Here is how I found the share of As replaced by P at which Al4SbAs3 (Amm2) has a volume per atom of 25.184 Å³, to within 0.100 Å³. All runs were done with PBE in Quantum ESPRESSO 7.5. Bear in mind that the calculations can be set up at 0, 33.3, 66.7 and 100 % and at no other settings.

The first setting was 66.7 %, with a result of 23.633 Å³.

The value was too low. A single run says nothing about the direction, so the second run went to 33.3 %, where the result was 24.369 Å³.

The change was in the right direction, only too small, so I moved further to 0 %. That gave 25.131 Å³.

Since this lies within the tolerance, the search was complete after three runs.